This section identifies a crystal among 12 crystals of space group P31m whose band gap equals 2.4 eV within 0.1 eV. Each candidate is calculated in turn with HSE06 in VASP. We relax all crystal structures with r2SCAN before these calculations.

The following table gives the known mean atomic mass of each candidate.

```
candidate      mean atomic mass (u)
Sc3Al3GaB5N12                 21.15
In6P5N                        71.48
In6AsN5                       69.49
Ga6AsN5                       46.94
Mg3ZnCd2Te6                   94.06
Al6AsN5                       25.57
Mg5Cd6HgTe6S6                 81.44
MgZn2Cd3O6                    49.02
Cd5HgTe6                     127.35
MgCd6Hg5Te6S6                110.82
In6As5N                       89.79
In6Sb5N                      109.31
```

The choice of candidates follows a trend seen in earlier results for crystals of space group P31m. In these, a higher mean atomic mass usually comes with a smaller band gap.

The first candidate is MgCd6Hg5Te6S6, whose band gap comes out at 0.3 eV.

Since the result is too low, the next candidate has a lower mean atomic mass. MgZn2Cd3O6 (49.02 u) gives 1.8 eV.

A linear estimate from the last two results places the target near a mean atomic mass of 24.30 u. The nearest remaining candidate, Al6AsN5 with 25.57 u, yields 4.0 eV.

From a straight line through the two most recent results, the target corresponds to a mean atomic mass of about 42.62 u. The closest remaining crystal is Ga6AsN5 (46.94 u), with a result of 2.1 eV.

After four runs, we close the search without a suitable crystal. To meet the target of 2.4 eV, the crystal needs a mean atomic mass between 25.57 u and 46.94 u according to the data and the search rule. No remaining candidate falls in this interval, and Ga6AsN5 comes closest at 2.1 eV.